**Gap between filled and empty levels target across point defects in crystals that contain strontium**

Target: gap between filled and empty levels of 1.2 eV, tolerance 0.1 eV, among 8 point defects in crystals that contain strontium. Gap between filled and empty levels is computed per candidate, using r2SCAN+D3(BJ)-ATM in the unnamed code.

Change in volume per atom of the candidates, from earlier calculations:

| candidate | crystal structure | defect | change in volume (%) |
|---|---|---|---|
| SrMoO4 | I4_1/a | Ti-doped, cell of 24 atoms | 0.478 |
| SrCu2SiS4 | I-42m | In-doped, cell of 32 atoms | 2.022 |
| Sr3SiO | Imma | Sb-doped, cell of 40 atoms | 0.355 |
| Sr3Ti2O7 | I4/mmm | Zr-doped, cell of 48 atoms | 2.002 |
| SrB2C2 | I4/mcm | Ga-doped, cell of 40 atoms | 3.118 |
| Sr3V2O8 | R-3m | Na-doped, cell of 26 atoms | -0.690 |
| SrHfO3 | I4/mcm | Na-doped, cell of 30 atoms | -0.143 |
| Sr3Al2O6 | I4/mmm | P-doped, cell of 44 atoms | 4.205 |

Earlier results for point defects in crystals that contain strontium show that a larger change in volume per atom mostly comes with a larger gap between filled and empty levels. This guides the choice of candidate. Starting point Sb-doped Sr3SiO, result 0.0 eV. This lies below the target. A crystal with a larger change in volume per atom is tried next: Ga-doped SrB2C2, at 3.118 %. The result is 0.2 eV. Result too low. Next candidate P-doped Sr3Al2O6, change in volume per atom 4.205 %, larger than before. Result 1.2 eV. This crystal is the one the search was looking for.